At which strain along [11-20] under uniaxial stress does the volume per atom of ScVAlC (P-6m2) come to 14.314 Å³, within 0.010 Å³? Calculations with PET-OMat-S in UPET 0.3.1 are used to answer this. Runs can be performed at -3, -2, -1 and 0 %, and at no other setting.

A first calculation at 0 % gives 14.396 Å³. It is known that stretching a crystal usually gives it more volume. As the value was too high, the search moved to −2 %, and the result was 14.239 Å³. From a straight line through the two latest runs, the target lies at about −1.0 %. The nearest setting available is −1 %. It gives 14.316 Å³. This is within the tolerance, and the search was stopped after three runs.